# Using share of Se replaced by S to adjust the lattice parameter a of PbSe2 (I4/mcm)

The question is this. At which share of Se replaced by S does the lattice parameter a of PbSe2 (I4/mcm) reach 6.31 Å, within 0.02 Å? We answer it with calculations using LDA in SIESTA. Runs can only be made at 0, 25, 50, 75 and 100 %.

Our first run is at 0 %. It yields 6.38 Å. The first setting tried was the outermost one available. The value it produced was too high. Only one direction is left open. The next run uses 50 % and returns 6.21 Å. A straight line through the last two runs reaches the target at about 21 %. The nearest available setting is 25 %, which gives 6.30 Å. This meets the target of 6.31 Å within the tolerance. The search took three runs.